A search over the pressure for a target band gap of Rb2CuSbCl6 (P-3m1)

At which pressure does Rb2CuSbCl6 (P-3m1) attain a band gap of 1.48 eV within 0.01 eV? I address this question with PBEsol in SIESTA. Only the settings 0, 1.5, 3, 4.5 and 6 GPa could be computed, so the answer has to be chosen from among them.

A first calculation at 0 GPa results in 1.61 eV.

I began at an extreme of the setting range and obtained a value above the target. That left settings on one side only, and I continued with 3 GPa, which yielded 1.53 eV.

Following a straight line through the last two runs, the target should lie near 4.9 GPa. The nearest available setting, 4.5 GPa, gives 1.51 eV.

A straight line through the last two runs reaches the target at about 6.8 GPa. The nearest available setting is 6 GPa, which gives 1.49 eV.

This is close enough to 1.48 eV to meet the tolerance, and I stopped there.